Target ionisation energy for BaI2 (Pnma), varying the thickness of a film with (001) faces

Goal: find the thickness of a film with (001) faces at which the ionisation energy of BaI2 (Pnma) reaches 6.59 eV, within 0.01 eV. Calculations with PBEsol in VASP 6.6.1 answer this. The settings open to us are limited to 5.3, 10.6, 15.9 and 21.1 Å.

The first run, at 5.3 Å, gives 6.80 eV.

The first run used an extreme setting and gave a value that is too high, so only settings on one side remain. Next is 15.9 Å, which gives 6.59 eV. This is within the tolerance, so the search ends.